We ask at which biaxial strain in the (0001) plane the volume per atom of HfTa2C3 (P-3m1) reaches 11.52 Å³, within 0.02 Å³. SevenNet-0 calculations in SevenNet answer this. Calculations are available only at -3.6, -2.4, -1.2 and 0 %.

Run one uses 0 % and gives 11.64 Å³. Because stretching a crystal usually gives it more volume, a result that is too high points to −2.4 %. That setting gives 11.38 Å³.

A linear estimate from the last two runs gives about −1.1 %. We run at −1.2 %, the closest setting, and obtain 11.51 Å³. It matches the target of 11.52 Å³ within the tolerance. No further runs are needed.